Screening crystals of space group Pmc2_1 that contain nitrogen for a target minimum direct gap

Which of 12 crystals of space group Pmc2_1 that contain nitrogen has a minimum direct gap of 2.534 eV within 0.080 eV? The minimum direct gap is calculated with PBEsol in VASP, one candidate at a time.

The volume per atom of each candidate, known from earlier calculations, is listed below.

```
candidate  volume per atom (Å³)
ScInN2                   14.780
AlBN2                     8.045
Al2PN                    14.724
ScAlN2                   11.698
B2PN                      8.577
ScGaN2                   12.675
ZnGaNO                   11.652
Ga2PN                    15.298
ZnAlNO                   11.057
SiGeSn2N4                13.161
YGaN2                    14.202
AlSbN2                   16.064
```

Since earlier results for crystals of space group Pmc2_1 that contain nitrogen show that a larger volume per atom mostly goes with a smaller minimum direct gap, the choice follows this trend.

We start with AlBN2, whose minimum direct gap comes out as 4.541 eV. This is too high, so a crystal with a larger volume per atom follows: ScGaN2 (12.675 Å³), which gives 2.526 eV. This crystal matches the target of 2.534 eV within tolerance and is the one sought, found after two runs.